### Which share of B replaced by Al gives BP (zinc blende) the wanted maximum zone-centre vibration frequency

Using VASP with r2SCAN, we vary the share of B replaced by Al for BP (zinc blende) until its maximum zone-centre vibration frequency comes to 707 cm⁻¹, within 10 cm⁻¹. Only the settings 0, 25, 50, 75 and 100 % can be computed, and the search is restricted to them.

The first run, at 75 %, gives 574 cm⁻¹.

The first value is too low, and one point gives no direction. The run at 100 % returns 440 cm⁻¹.

From the last two runs, a linear estimate gives 50 %. At 50 %, the closest available setting, the result is 673 cm⁻¹.

The last step went the right way but not far enough, so we continue to 25 %. It gives 708 cm⁻¹.

That meets the target of 707 cm⁻¹ within the tolerance. The search ends after four runs.

Exactly 707 cm⁻¹ would occur at about 25.7 %, interpolated between the runs.